Search for the pressure at which CaZrAg2Pb2 (P-62m) reaches a set volume per atom

I want to find the pressure at which CaZrAg2Pb2 (P-62m) has a volume per atom of 22.522 Å³, within 0.080 Å³. For this, I run PET-MAD-S 1.6 calculations in UPET. The set of settings I can compute is fixed to 0, 2, 4 and 6 GPa, and no other setting can be checked.

The first run, at 2 GPa, gives 23.042 Å³. The result so far is too high. Since pressure lowers the volume per atom, I move to 6 GPa, which gives 22.031 Å³.

I estimate the target at about 4.1 GPa with a straight line through the previous two runs. Running at 4 GPa, the nearest setting, I obtain 22.503 Å³. With this the target is met, and I close the search after three runs.